### Reaching a target maximum zone-centre phonon frequency without LO shift in Zn2SeS (P-4m2) by varying the biaxial strain in the (001) plane

We want the biaxial strain in the (001) plane at which Zn2SeS (P-4m2) has a maximum zone-centre phonon frequency without LO shift of 286.86 cm⁻¹. A deviation of up to 0.50 cm⁻¹ is acceptable. The calculations use PBE+D3(BJ) in GPAW. Runs are available only at -1, 0, +1 and +2 %.

The search starts at 0 %, which gives 289.42 cm⁻¹. Too high so far. We cannot yet tell which way to move. The second run, at -1 %, yields 293.43 cm⁻¹. The last two runs define a straight line. That line hits the target at roughly +0.6 %. The run at +1 %, the nearest setting, gives 286.63 cm⁻¹. That result is close enough to the target of 286.86 cm⁻¹. The search stops here.